Target band gap of MoO3 (single layer): scan in biaxial strain in its plane

This section finds the biaxial strain in its plane giving MoO3 (single layer) a band gap of 2.02 eV, within 0.03 eV, using PBEsol calculations in ABINIT 10.8.3. The data set contains runs at -1.2, 0, +1.2 and +2.4 % and at no other settings.

Run 1: 0 %, result 1.69 eV. This is too low. A single run does not show which direction raises the value, so a second run is made at +1.2 %. It gives 1.87 eV. A straight line through the last two runs reaches the target at about +2.2 %. The nearest available setting is +2.4 %, which gives 2.03 eV. That lies within the tolerance, so no further runs are made.